Calculations with PBE in GPAW 26.7.0, done one candidate at a time, were used to find which of 12 oxygen vacancies in crystals that contain oxygen has a defect formation energy of 6.038 eV, within 0.200 eV.

For reference, here is the maximum shift of a host atom of every candidate, taken from earlier calculations:

\begin{tabular}{lrrr}
\hline
candidate & crystal structure & defect & max. shift of a host atom (Å) \\
\hline
Zr2SiGeO8 & I-4 & O vacancy (next to 1 Ge), cell of 23 atoms & 0.34 \\
Mg2ZnO3 & P-3m1 & O vacancy (next to 6 Mg), cell of 23 atoms & 0.02 \\
YTaO4 & P2/c & O vacancy (3-fold site), cell of 23 atoms & 0.21 \\
GeO2 & I4\_1/amd & O vacancy, cell of 29 atoms & 0.19 \\
TeO2 & P4\_32\_12 & O vacancy, cell of 23 atoms & 0.22 \\
BaZnBO3F & P-6 & O vacancy, cell of 27 atoms & 0.42 \\
Sr2ZrTiO6 & I4/m & O vacancy (6-fold site), cell of 29 atoms & 0.09 \\
Hf3GeO8 & P-43m & O vacancy (4-fold site), cell of 23 atoms & 0.32 \\
AlIn3O6 & R3 & O vacancy (site 1 of 2), cell of 39 atoms & 0.37 \\
SiSn3O8 & Cmmm & O vacancy (next to 3 Sn), cell of 23 atoms & 0.16 \\
SiGeO4 & Cmmm & O vacancy (next to 2 Ge and 1 Si), cell of 23 atoms & 0.16 \\
Si3GeO8 & Cmmm & O vacancy (site 3 of 3), cell of 23 atoms & 0.09 \\
\hline
\end{tabular}

In oxygen vacancies in crystals that contain oxygen, the maximum shift of a host atom and defect formation energy have mostly moved in opposite directions in earlier results: a larger maximum shift of a host atom, a lower defect formation energy. That is used to pick the next candidate.

The first run, for the O vacancy in BaZnBO3F, gives 5.218 eV.

That is below target. Next is the O vacancy in AlIn3O6, with a smaller maximum shift of a host atom of 0.37 Å. Result: 3.508 eV.

The O vacancy in AlIn3O6 goes the wrong way relative to the trend. Maximum shift of a host atom alone does not decide the outcome. Since the value is too low, a smaller maximum shift of a host atom is needed. The O vacancy in GeO2, with 0.19 Å, gives 1.733 eV.

The result for the O vacancy in GeO2 moved away from the target, against the rule of thumb, so maximum shift of a host atom is not the only factor. Since the value is too low, a smaller maximum shift of a host atom is needed. The O vacancy in Mg2ZnO3, with 0.02 Å, gives 6.520 eV.

Above target, so the next candidate has a larger maximum shift of a host atom: the O vacancy in Sr2ZrTiO6 at 0.09 Å. It gives 6.033 eV.

That is close enough to 6.038 eV to be within the tolerance, so this crystal is the one sought.